### Finding the strain along [111] under uniaxial stress that gives YRh3C (Pm-3m) a chosen density

The aim is to set the strain along [111] under uniaxial stress so that YRh3C (Pm-3m) reaches a density of 9.80 g/cm³, to within 0.01 g/cm³. Calculations with LDA in SIESTA 5.4.2 are used for this. Bear in mind that the runs are limited to -1.5, 0, +1.5 and +3 %.

We start at 0 %. The result is 9.85 g/cm³.

So far the value is too high. Since stretching a crystal usually lowers its density, the search moves to +1.5 %. The result is 9.81 g/cm³.

This is within the tolerance, so the search ends.